For Si11Ge5 (Pm), the biaxial strain in the (001) plane is to be found at which the volume per atom equals 21.58 Å³ within 0.03 Å³. To this end, a series of calculations is performed in MACE 0.3.16 with MACE-MPA-0. Runs were possible at -1, -0.5, 0, +0.5 and +1 % only, and the discussion below is confined to these settings.

Beginning at 0 %, the first run returns 21.24 Å³. At +0.5 %, the calculation gives 21.40 Å³. This setting was selected because the preceding value was too low and because stretching a crystal usually gives it more volume. From the last two runs, a linear estimate gives about +1.06 %. Of the available settings, +1 % lies closest, and it yields 21.56 Å³. The result agrees with the target of 21.58 Å³ to within the tolerance, so no further runs are required.